# The biaxial strain in the (0001) plane at which KNbO3 (R3m) reaches a set density

The target is a density of 4.68 g/cm³ for KNbO3 (R3m), with a tolerance of 0.01 g/cm³. The setting varied is the biaxial strain in the (0001) plane. Each run uses SCAN in VASP 6.6.1. Calculations are available only at -1, 0, +1 and +2 %.

The search starts at 0 %. The result is 4.61 g/cm³. A result that is too low calls for a change of setting. The change is chosen because stretching a crystal usually lowers its density. -1 % is taken next. It yields 4.68 g/cm³. The tolerance is met. The search took two runs in total.